**Search for the biaxial strain in the (111) plane that yields a target band gap in BP (zinc blende)**

The biaxial strain in the (111) plane required for the band gap of BP (zinc blende) to reach 1.14 eV, within a tolerance of 0.03 eV, is located by a series of r2SCAN runs in GPAW. Calculations were restricted to -4.5, -3, -1.5 and 0 %.

The first run, at −1.5 %, gives 1.31 eV.

Being too high, this value is followed by a second run at −3 %, which is needed to determine the direction of change and gives 1.13 eV.

This result is within the tolerance, so the search was concluded.